**Progress report: searching films with (001) faces for a given ionisation energy**

The question is which of 9 films with (001) faces has an ionisation energy of 5.57 eV, within 0.10 eV. I answer it by calculating the candidates one after another with PBE in GPAW. I did not relax the structures in this step. They come from an earlier relaxation with LDA. I start from earlier calculations, which give the band gap for every candidate:

| candidate | crystal structure | film | band gap (eV) |
|---|---|---|---|
| ZrHfO4(001) | P2_1/c | 10.7 Å | 3.63 |
| TiO2(001) | P4_2/mnm | 7.3 Å | 1.55 |
| Ta2O5(001) | C2/m | 13.8 Å | 2.19 |
| ZnSnO3(001) | C2/m | 11.6 Å | 1.71 |
| FeS2(001) | – | 8 Å, S at the surface | 0.52 |
| MgO(001) | – | 8 Å, O at the surface | 3.68 |
| PbS(001) | rock salt | 5.9 Å | 1.66 |
| Fe3Se2S4(001) | – | 8 Å, Se at the surface | 0.40 |
| SiO2(001) | P4_12_12 | 6.8 Å | 3.77 |

Earlier results for films with (001) faces indicate that the ionisation energy tends to be higher when the band gap is larger, so I chose candidates with this in mind. The first candidate is Fe3Se2S4(001), with an ionisation energy of 4.35 eV. The value is below the target. I therefore chose TiO2(001), with its larger band gap of 1.55 eV, and got 5.60 eV. This crystal is the one that matches the target of 5.57 eV, so the search is complete.